Finding the pressure that gives TaNbN2 (C2/m) a set density

At which pressure does the density of TaNbN2 (C2/m) reach 11.559 g/cm³, within 0.010 g/cm³? PBE calculations in SIESTA answer this. Only 0, 1.5, 3 and 6 GPa are available as settings for the runs.

At 0 GPa, the first result is 11.448 g/cm³. The value so far is too low. Since pressure raises the density, the next setting is 1.5 GPa, which gives 11.503 g/cm³.

A linear estimate based on the last two runs gives about 3.0 GPa. The closest setting available is 3 GPa, with 11.559 g/cm³. That meets the target 11.559 g/cm³ within the tolerance. Search complete after three runs.

Table of the runs described above, in the order made:

| pressure (GPa) | density (g/cm³) |
|---|---|
| 0 | 11.448 |
| 1.5 | 11.503 |
| 3 | 11.559 |